The objective was a band gap of 1.58 eV, within 0.07 eV, from one of 11 crystals that contain arsenic. Candidates were calculated one after another in VASP with MN15-L. The crystal structures had been relaxed with r2SCAN beforehand.

The mean atomic mass of each candidate was already known and is listed below.

| candidate | structure | mean atomic mass (u) |
|---|---|---|
| Ga4SbAs3 | P6_3mc | 78.18 |
| Cu3AsSe3S | R3m | 66.82 |
| Ga4SbAs3 | Amm2 | 78.18 |
| In3Sb2As | I-4m2 | 110.48 |
| Al4GaAs5 | I-4 | 55.23 |
| Al4SbAs3 | Amm2 | 56.81 |
| AlGa2AsP2 | I-4m2 | 50.55 |
| In3AsP2 | I-4m2 | 80.22 |
| AlB2AsP2 | I-4m2 | 30.91 |
| In4SbAs3 | Amm2 | 100.73 |
| Al2InAsP2 | Imm2 | 50.94 |

Among crystals that contain arsenic, earlier data showed mean atomic mass and band gap mostly moving in opposite directions: a higher mean atomic mass usually meant a smaller band gap. Candidates were picked accordingly.

The first candidate was In3AsP2, with a band gap of 0.88 eV. The value was below the target. Al4SbAs3 followed, with a lower mean atomic mass of 56.81 u, and yielded 1.15 eV. With the result too low, the search moved to a lower mean atomic mass: AlGa2AsP2 (50.55 u), which gave 1.70 eV. By linear estimate, the target corresponded to a mean atomic mass of about 51.92 u. Al2InAsP2 was the closest remaining match at 50.94 u and gave 1.42 eV. Result: no crystal found. The rule used for the search, together with the results obtained, indicated a mean atomic mass between 50.55 u and 50.94 u. None of the candidates not yet tried lay within those limits. The closest was AlGa2AsP2, at 1.70 eV. In total, four runs were made.